Finding the thickness of a film with (010) faces at which ZnCdSe2 (Cm) reaches a chosen ionisation energy

Suppose we need ZnCdSe2 (Cm) with an ionisation energy of 5.718 eV, within 0.010 eV. Which thickness of a film with (010) faces achieves this? Calculations with PBEsol in GPAW will tell. Calculations are available only at the following settings: 4.1, 6.2, 8.3 and 10.3 Å.

At 6.2 Å, the first result is 5.824 eV. So far the value is above the target. A second point at 10.3 Å gives 5.724 eV. Since this result is within the tolerance of the target, no further run is needed.